Which of 15 crystals that contain zirconium has a formation energy of −0.76 eV/atom, within 0.09 eV/atom? We calculate the formation energy with PBEsol in SIESTA, one candidate at a time.

We already know the mean nearest-neighbour distance of each candidate from previous calculations. The values are as follows.

\begin{tabular}{lrr}
\hline
candidate & structure & mean nearest-neighbour distance (Å) \\
\hline
ZrHfIn2 & Pmc2\_1 & 2.8496 \\
ZrMoN2 & P-6 & 2.0930 \\
ZrSnSe4 & Cmmm & 2.6655 \\
ZrNi & CsCl type & 2.7301 \\
ZrPtSi & half-Heusler & 2.6334 \\
ZrTa3Si4 & Pm & 2.5172 \\
BaZr2SnO6 & P4/mmm & 2.2464 \\
ZrHf2TiSi4 & Pm & 2.5526 \\
ZrTa5C6 & P-3m1 & 2.2272 \\
ZrS & rock salt & 2.5874 \\
Zr3NbN4 & Pm-3m & 2.2597 \\
ZrS & zinc blende & 2.4623 \\
ZrSnS4 & Cmmm & 2.5236 \\
ZrTiTaNiSi4 & Pm & 2.4157 \\
ZrGeO4 & P2/c & 1.9375 \\
\hline
\end{tabular}

Earlier results on crystals that contain zirconium point to a trend: where the mean nearest-neighbour distance is larger, the formation energy is mostly higher. This trend guides the choice.

1. For ZrS (rock salt), our first candidate, the formation energy is −1.64 eV/atom.
2. That is too low, so we turn to a crystal with a larger mean nearest-neighbour distance: ZrHfIn2, with 2.8496 Å. It gives −0.13 eV/atom.
3. Linear estimate: a mean nearest-neighbour distance of about 2.7402 Å. Among the remaining crystals, ZrNi (2.7301 Å) comes nearest, and its result is −0.34 eV/atom.
4. Too high. A smaller mean nearest-neighbour distance should help, so we try ZrPtSi (2.6334 Å) and get −1.06 eV/atom.
5. A linear estimate from the last two results points to a mean nearest-neighbour distance of about 2.6737 Å. We take ZrSnSe4, at 2.6655 Å the closest remaining candidate, and obtain −0.69 eV/atom.

That value matches the target, −0.76 eV/atom, and the search ends after five runs.